We look for the biaxial strain in the (111) plane that brings the mean nearest-neighbour distance of AlCo (CsCl type) to 2.399 Å, with a tolerance of 0.001 Å. Each run uses LDA in CP2K 2026.2. For this task, you pick your runs from 0, +0.75, +1.5 and +2.25 % and from nothing else.

A first calculation at 0 % gives 2.415 Å.

The first value is too high, and the setting behind it already lies at the edge of the range. The remaining candidates all lie on one side, and +1.5 % comes next. It yields 2.399 Å. That meets the target within the tolerance. The search ends here, after two runs.